We seek the biaxial strain in the (001) plane at which the minimum direct gap of GaP (zinc blende) comes to 2.503 eV, within 0.010 eV. Each run is a calculation with G0W0@PBE in ABINIT 10.8.3. A separate relaxation with PBEsol supplied the crystal structures. Runs are possible at 0, +0.5, +1 and +1.5 % and at no other setting.

Starting at 0 %, we obtain 2.674 eV. The opening run sat at one end of the range of settings. Its value is too high. This leaves only the settings on one side. The search continues with +1 %, which yields 2.503 eV. With this result the target is met within the tolerance. In total the search took two runs.